### Which of the crystals of four elements has the wanted volume per atom

There are 14 crystals of four elements to choose from. The aim is a volume per atom of 16.3 Å³, within 0.7 Å³. Candidates are calculated one after the other with PET-OMat-S in UPET 0.3.1. The table below lists the mean atomic mass of each candidate. These values are already known.

\begin{tabular}{lr}
\hline
candidate & mean atomic mass (u) \\
\hline
Ni4Bi3AsP4 (P1) & 88.4 \\
Cu3SbTe3S (Cm) & 90.9 \\
SrSnBi2O6 (Fm-3m) & 72.0 \\
CaMgFe4O8 (R3m) & 29.7 \\
Mn3In2Re3C2 (P-4m2) & 97.7 \\
TiCrMoN3 (P3m1) & 39.6 \\
Ta2CrWN4 (Pmm2) & 81.7 \\
CoNiRu2Si8 (R3m) & 45.4 \\
Ta3SbN4O4 (Cm) & 65.4 \\
AlGaIn3Sb5 (Cm) & 105.0 \\
Cd3PbTe2Se2 (R3m) & 119.7 \\
Ti5NiGeSn (Amm2) & 61.2 \\
Ti2VSiC4 (P3m1) & 27.9 \\
Al3Ga2InP6 (Cm) & 43.4 \\
\hline
\end{tabular}

For crystals of four elements, earlier results link mean atomic mass and volume per atom. When the mean atomic mass is higher, the volume per atom is mostly larger as well. This guides the search. First, CoNiRu2Si8 is calculated. Its volume per atom is 14.2 Å³. The result is too low. The search moves to a higher mean atomic mass. The next candidate is Ti5NiGeSn, at 61.2 u. It yields 16.5 Å³. This is within the tolerance of the target. This crystal is the one we were looking for.